For Mg2GaAgS4 (Pmn2_1), at which share of S replaced by Se does the lattice parameter b come to 7.079 Å within 0.008 Å? This is settled by r2SCAN calculations in VASP. For reference, the available settings are 0, 37.5, 50, 87.5 and 100 %, and no others.

A first calculation at 37.5 % comes out at 6.911 Å. Too low so far. A second run at 87.5 % is needed to see which way to move. Result: 7.083 Å.

That is within the tolerance of the target, so the search stops here after two runs. Between the runs, an interpolation puts the exact value of 7.079 Å at about 86.3 %.